The question is which of 9 crystals that contain nickel reaches a density of 6.6 g/cm³ within 0.1 g/cm³. Calculations with r2SCAN in VASP 6.6.1 address one candidate at a time. Candidates, with mean atomic mass as already known:

```json
[
  {"candidate": "CoNi4Si10 (R-3m)", "mean atomic mass (u)": 38.3},
  {"candidate": "In2Ni3Cu3 (R-3m)", "mean atomic mass (u)": 74.5},
  {"candidate": "Ni3IrSi2Ge2 (Pm)", "mean atomic mass (u)": 71.2},
  {"candidate": "Al2NiCuRu2 (P4mm)", "mean atomic mass (u)": 63.1},
  {"candidate": "NiPdIrRuSi8 (P2/m)", "mean atomic mass (u)": 56.9},
  {"candidate": "FeNi2Ir3Si3 (P3m1)", "mean atomic mass (u)": 92.7},
  {"candidate": "Nb2Co3Ni (P6_3/mmc)", "mean atomic mass (u)": 70.2},
  {"candidate": "LaNi2PbS6 (Fm-3m)", "mean atomic mass (u)": 65.6},
  {"candidate": "InNi3Cu3Sn (Pmm2)", "mean atomic mass (u)": 75.0}
]
```

For crystals that contain nickel, earlier results indicate that mean atomic masses and densities mostly rise together. Candidates are chosen accordingly.

The search begins with Nb2Co3Ni, which gives 9.4 g/cm³.

Above target. CoNi4Si10, whose mean atomic mass is lower at 38.3 u, gives 5.0 g/cm³.

The value is too low. Al2NiCuRu2, with a higher mean atomic mass of 63.1 u, comes next and gives 8.3 g/cm³.

Too high. Next is NiPdIrRuSi8, with the lower mean atomic mass of 56.9 u, giving 6.4 g/cm³.

No remaining candidate has a mean atomic mass between 56.9 u and 63.1 u, the range implied by the results so far and by the search rule. The search therefore ends without a match. Closest value: 6.4 g/cm³, for NiPdIrRuSi8.